# Search over biaxial strain in the (001) plane for the target in-plane stress of GaAlN2 (P-4m2)

At which biaxial strain in the (001) plane does the in-plane stress of GaAlN2 (P-4m2) reach 1.2 GPa, within 0.3 GPa? We answer this with PBE+D3 calculations in VASP. For this question, the workflow performs runs at -1, -0.5, +0.5 and +1 % and at no intermediate setting.

The first run, at +1 %, gives 2.6 GPa. Because more stretching needs more tensile stress, a result that is too high points to -0.5 % as the next setting. That run gives -1.4 GPa. From a linear estimate on the last two points, the target lies at about +0.47 %. The run at the nearest setting, +0.5 %, gives 1.3 GPa. The result matches the target of 1.2 GPa within the tolerance, and the search stops after three runs.

The table below lists all runs described above in the order in which they were made.

\begin{tabular}{lr}
\hline
strain (\%) & in-plane stress (GPa) \\
\hline
1 & 2.6 \\
-0.5 & -1.4 \\
0.5 & 1.3 \\
\hline
\end{tabular}